## On the thickness of a film with (100) faces required for a target electron affinity in AgIO4 (I-42m)

Calculations with PBEsol in Quantum ESPRESSO serve to establish the thickness of a film with (100) faces at which AgIO4 (I-42m) attains an electron affinity of 6.42 eV, within 0.02 eV. The available runs are restricted to the settings 5.2, 7.8, 10.4 and 13 Å.

The initial run is made at 7.8 Å and gives 6.37 eV.

The result lies below the target. To establish the direction, a second calculation is carried out at 5.2 Å, which yields 6.01 eV.

Since the last step increased the distance to the target, the setting is changed to 10.4 Å, on the opposite side. The result is 6.43 eV.

The result agrees with the target of 6.42 eV within the tolerance, so no further run is needed.